### Determination of the thickness of a film with (110) faces at which W (bcc) attains a specified density of states near the Fermi level

Which thickness of a film with (110) faces gives W (bcc) a density of states near the Fermi level of 0.59 states/eV per atom, to a tolerance of 0.01 states/eV per atom? Runs with RPBE in PySCF settle the question. The crystal structures had previously been relaxed with PBEsol. Runs can be performed only at 4.5, 8.9, 13.4 and 17.9 Å.

The search begins at 13.4 Å, which gives 0.61 states/eV per atom. This is too high, and a single run cannot show which way to move, so a second run is made at 4.5 Å. It gives 0.95 states/eV per atom.

The last step went the wrong way, so the next run is at 17.9 Å, on the other side. It gives 0.59 states/eV per atom. This falls within the tolerance of the target, so the search ends.

The runs described above are listed below in the order in which they were carried out.

```json
[
  {"thickness (Å)": 13.4, "DOS within 0.2 eV of the Fermi level (states/eV per atom)": 0.61},
  {"thickness (Å)": 4.5, "DOS within 0.2 eV of the Fermi level (states/eV per atom)": 0.95},
  {"thickness (Å)": 17.9, "DOS within 0.2 eV of the Fermi level (states/eV per atom)": 0.59}
]
```